Among 10 crystals that contain zinc, we search for one with a minimum direct gap of 3.347 eV within 0.100 eV, calculating each candidate separately with vdW-DF2 in SIESTA. The crystal structures had been relaxed with PBEsol before these calculations.

Below, the table lists the mean atomic mass of each candidate, which is already known.

| candidate | structure | mean atomic mass (u) |
|---|---|---|
| InGaZnO4 | R3m | 44.8 |
| ZnSnO3 | Pca2_1 | 46.4 |
| BaZnCO3F2 | P6_3/m | 37.6 |
| MgZnSi2N4 | Pc | 25.2 |
| MgZnO2 | P3m1 | 30.4 |
| CaZnO2 | Pmmn | 34.4 |
| ZnCu2GeS4 | I-42m | 49.2 |
| ZnSiO3 | R-3 | 28.3 |
| ZnSiO3 | Imm2 | 28.3 |
| Mg5ZnO6 | C2/m | 23.6 |

The next candidate was chosen using a trend from earlier results for crystals that contain zinc: a higher mean atomic mass mostly goes with a smaller minimum direct gap. For the first candidate, Mg5ZnO6, the result is 4.192 eV. This is too high, so a crystal with a higher mean atomic mass is next: ZnSiO3 (R-3), whose mean atomic mass is 28.3 u. It gives 4.347 eV. The result for ZnSiO3 (R-3) moved away from the target, against the rule of thumb, so the mean atomic mass is not all that counts. The search continues. Since the value is too high, the next candidate is CaZnO2, with a higher mean atomic mass of 34.4 u. Its result is 3.281 eV. The result matches the target of 3.347 eV within the tolerance, so this crystal is the one sought.